**Candidates among crystals of space group P-4m2 for a set band gap**

The search covers 8 crystals of space group P-4m2. The goal is a band gap within 0.070 eV of 1.087 eV, computed with HSE06 in PySCF for one candidate after another. The geometries come from a prior relaxation with PBEsol.

The mean atomic mass of each candidate is known in advance and given below.

```
candidate    mean atomic mass (u)
Hg2TeSe                    151.94
B2SbAs                      54.58
Cd2TeSe                    107.85
B2AsN                       27.64
LiIn3As2Se2                 82.40
Zn2TeSe                     84.33
Al2AsP                      39.96
GaTlSb2                    129.41
```

In earlier results on crystals of space group P-4m2, the band gap was mostly smaller for those with a higher mean atomic mass. This trend guides the choice.

We begin with Hg2TeSe. Its band gap comes out as 0.000 eV. The last result is below the target, so Zn2TeSe follows, whose mean atomic mass of 84.33 u is lower. It yields 1.671 eV. Drawing a straight line through the last two points gives a mean atomic mass of about 107.96 u for the target. Cd2TeSe, with 107.85 u, is the nearest remaining candidate and gives 1.121 eV. This is the crystal the search was looking for. It took three runs.